Which of the crystals of space group P4/mmm has the wanted effective electron mass

This exercise looks for an effective electron mass of 0.23 mₑ, within 0.02 mₑ, among 10 crystals of space group P4/mmm. Candidates are run one after the other with vdW-DF-cx in SIESTA 5.4.2. These calculations start from structures relaxed with PBE.

Known values of the band gap from earlier calculations are given for all candidates in the table below.

| candidate | band gap (eV) |
|---|---|
| CsRbSn2Br6 | 0.7 |
| Cs2SnPbCl6 | 1.4 |
| CsRbGe2Br6 | 0.7 |
| LaYAl2O6 | 3.1 |
| Ba2SrZr3O9 | 3.1 |
| TiSnPb2O6 | 1.9 |
| CsRbPb2Br6 | 1.8 |
| BaCaHf2O6 | 3.5 |
| LiMg6GaO8 | 2.3 |
| HfTiPb2O6 | 1.7 |

Within crystals of space group P4/mmm, earlier results show that the effective electron mass is mostly larger when the band gap is larger. Candidates are chosen with this in mind.

For CsRbGe2Br6, the first candidate, the calculation gives 0.13 mₑ. We need a higher value and therefore a larger band gap. The next candidate, HfTiPb2O6 (1.7 eV), yields 0.76 mₑ. The result exceeds the target. We pick a crystal with a smaller band gap, Cs2SnPbCl6 at 1.4 eV, and obtain 0.24 mₑ. The search ends with this crystal, which meets the target after three runs.